Target density in crystals of space group P4/nmm

The question is which of 12 crystals of space group P4/nmm has a density of 3.2 g/cm³, within 0.2 g/cm³. The density is calculated with WC in SIESTA, one candidate after the other. The mean atomic mass is already known for each candidate:

```
candidate  mean atomic mass (u)
LaZn2AlAs                    74
BaCuSeF                      75
KLiS                         26
LiBeP                        16
NaGaSi                       40
SrCuSeF                      62
KLiTe                        58
YPt2Si2                     107
BaCuSF                       63
CaBe2Ge2                     41
WO3                          58
MgAlSi                       26
```

The search relies on a rule for crystals of space group P4/nmm. From earlier results, those with a higher mean atomic mass mostly show a higher density.

First we calculate MgAlSi. The density is 2.4 g/cm³. Below the target, so we move to a higher mean atomic mass. NaGaSi has 40 u and gives 3.2 g/cm³. This is the one that was looked for. The search stops after two runs.